## Selection of a crystal with a prescribed density of states near the Fermi level from crystals that contain titanium

This record addresses the following question: which of 11 crystals that contain titanium has a density of states near the Fermi level of 1.727 states/eV per atom, within 0.020 states/eV per atom? The density of states near the Fermi level is calculated for one candidate at a time with r2SCAN in the unnamed code. Values of mean nearest-neighbour distance from earlier calculations are available for all candidates and are shown here.

| candidate | mean nearest-neighbour distance (Å) |
|---|---|
| TiWCO (R3m) | 2.0905 |
| TiNi4Ge3 (Im-3m) | 2.5328 |
| Ti2SiC (Pmc2_1) | 2.1986 |
| TiMo (CsCl type) | 2.7306 |
| TiNb2CN2 (I4/mmm) | 2.1264 |
| HfTiSiGe (Cmm2) | 2.6142 |
| Zr3TiN4 (Cmmm) | 2.2319 |
| Ti2HgC2 (P4mm) | 2.0987 |
| TiAl2 (Cmmm) | 2.7203 |
| TiNb2N3 (Immm) | 2.1392 |
| Ti2AlC (P6_3/mmc) | 2.2985 |

The search draws on a tendency seen in earlier results for crystals that contain titanium, where those with a larger mean nearest-neighbour distance mostly also have a higher density of states near the Fermi level.

The search starts with Ti2AlC, which gives 0.321 states/eV per atom. Too low, so the search moves to a larger mean nearest-neighbour distance. TiMo, with 2.7306 Å, gives 1.724 states/eV per atom. With this result the target of 1.727 states/eV per atom is met within the tolerance, and this crystal is therefore the answer.